The target is a density of states at the Fermi level of 0.50 states/eV per atom, within 0.02 states/eV per atom. The candidates are 14 crystals that contain germanium. Each run uses PBE in CP2K 2026.2 on one candidate.

Earlier calculations give the volume per atom for every candidate. They are listed below.

```json
[
  {"candidate": "Ge5Pb3", "structure": "Cm", "volume per atom (Å³)": 30.95},
  {"candidate": "Al4GeC2", "structure": "R3m", "volume per atom (Å³)": 14.58},
  {"candidate": "GeSn2C", "structure": "R3m", "volume per atom (Å³)": 23.24},
  {"candidate": "Ta2GeC", "structure": "P3m1", "volume per atom (Å³)": 17.16},
  {"candidate": "GeTe", "structure": "rock salt", "volume per atom (Å³)": 27.27},
  {"candidate": "ZrSiGe2", "structure": "P3m1", "volume per atom (Å³)": 25.55},
  {"candidate": "PdPtSiGe", "structure": "Pmn2_1", "volume per atom (Å³)": 16.13},
  {"candidate": "Ge5Sn3", "structure": "Cm", "volume per atom (Å³)": 28.59},
  {"candidate": "LaYPt4Ge4", "structure": "P4mm", "volume per atom (Å³)": 19.54},
  {"candidate": "CaGe2", "structure": "R-3m", "volume per atom (Å³)": 24.44},
  {"candidate": "GePb2C", "structure": "R3m", "volume per atom (Å³)": 26.64},
  {"candidate": "CoRuSi2Ge2", "structure": "R-3m", "volume per atom (Å³)": 15.12},
  {"candidate": "CoPtSi2Ge2", "structure": "R-3m", "volume per atom (Å³)": 15.77},
  {"candidate": "NiPtSiGe", "structure": "Pm", "volume per atom (Å³)": 14.64}
]
```

Among crystals that contain germanium, a larger volume per atom mostly goes with a lower density of states at the Fermi level. The search uses this to pick candidates.

The first run is for ZrSiGe2. It gives 0.28 states/eV per atom.

The value is below the target. The next candidate should have a smaller volume per atom. Ta2GeC has 17.16 Å³, and it gives 0.49 states/eV per atom.

This value is close enough to the target. No further crystal is checked.